## Transverse strain of Zr3N2O3 (Cmcm) as a function of strain along [001] under uniaxial stress

Target: a transverse strain of -0.26 % (tolerance 0.03 %) for Zr3N2O3 (Cmcm), adjusted through the strain along [001] under uniaxial stress. Method: PET-OMAD-S, UPET. Within this data set, the setting takes the values -1, -0.5, +0.5 and +1 % only.

Starting at +0.5 %, the calculation gives -0.13 %. The result is too high. The side of the next step is fixed by the fact that a crystal that is stretched in one direction usually shrinks across it, and the run at +1 % gave -0.25 %. The result agrees with the target of -0.26 % within the tolerance, so no further runs were made.